### Tuning the transverse speed of sound of NaScAg2As2 (P-62m) by share of As replaced by P

At which share of As replaced by P does the transverse speed of sound of NaScAg2As2 (P-62m) reach 2.575 km/s, within 0.020 km/s? We answer this with calculations using PET-MAD-S 1.6 in UPET. For this question, the set of allowed settings is fixed: 0, 33.3, 50, 83.3 and 100 %.

Run 1 is at 33.3 % and gives 2.323 km/s.

The value is below the target. With only one run we cannot tell which way to move, so we try 83.3 %. The result is 2.570 km/s. The value is close enough to the target of 2.575 km/s, so no further run is needed.